Search over biaxial strain in the (110) plane for a target density in SnSe (rock salt)

Sought here is the biaxial strain in the (110) plane that gives SnSe (rock salt) a density of 6.096 g/cm³ within 0.020 g/cm³. The values come from PBE in VASP. Runs are possible only at -2.4, -1.2, 0, +1.2 and +2.4 %.

Starting at +1.2 % yields 5.817 g/cm³. Next is 0 %, chosen because stretching a crystal usually lowers its density and the value so far is too low. It gives 5.907 g/cm³.

Drawing a straight line through the last two points puts the target near -2.5 %, so -2.4 % comes next and gives 6.094 g/cm³. This falls within the tolerance, so the search for 6.096 g/cm³ ends with three runs.